The question is which biaxial strain in the (001) plane brings the effective hole mass of La4SeSO4 (P2/m) to 1.24 mₑ, within 0.02 mₑ. Runs with PBE in SIESTA are used to find it. The calculations are available only at the following settings: 0, +1.2, +2.4 and +3.6 %.

The initial setting is 0 %. It gives 1.28 mₑ. The first run was made at an extreme setting. Its result was too high. This left only the settings on one side as candidates. The next choice was +2.4 %, which gave 1.11 mₑ. The target falls between the values obtained at 0 % and +2.4 %. A run at +1.2 %, which lies in between, gives 1.18 mₑ. The settings 0 % and +1.2 % are adjacent in the available range. The target, 1.24 mₑ, falls between their results. Neither result is within the tolerance, so no setting meets the target. The nearest result comes from 0 % and is 1.28 mₑ. Linear interpolation between the two places the target at about +0.5 %.